For CdHgS2 (Pna2_1), the thickness of a film with (100) faces is sought at which the mean nearest-neighbour distance equals 2.4566 Å to within 0.0020 Å. The calculations use PET-MAD-S 1.6 in UPET. Runs can be carried out at the following settings only: 3.6, 7.2, 10.8 and 14.3 Å.

The initial run at 14.3 Å gives a value of 2.4983 Å. The first value, obtained at the extreme setting, exceeds the target. Only one side is left open, and the next run, with 7.2 Å, gives 2.4634 Å. The last step did not go far enough. Continuing to 3.6 Å gives 2.4560 Å. The run at 3.6 Å gives 2.4560 Å, which meets the target. Three runs were needed in total.